The film height of AlCuAsI (single layer) should come to 3.874 Å, within 0.006 Å. The biaxial strain in its plane that achieves this is sought with PBE in VASP 6.6.1. At 0, +1.2, +2.4 and +4.8 % a run is possible, and at no other setting.

Run one: +2.4 %, giving 3.937 Å. The value exceeds the target. To find the direction, a second run is made at +1.2 %. Result: 3.968 Å. By a linear estimate, the target lies near +4.8 %. The next run uses the nearest setting, +4.8 %, and returns 3.878 Å. Close enough to 3.874 Å. The search stops after three runs.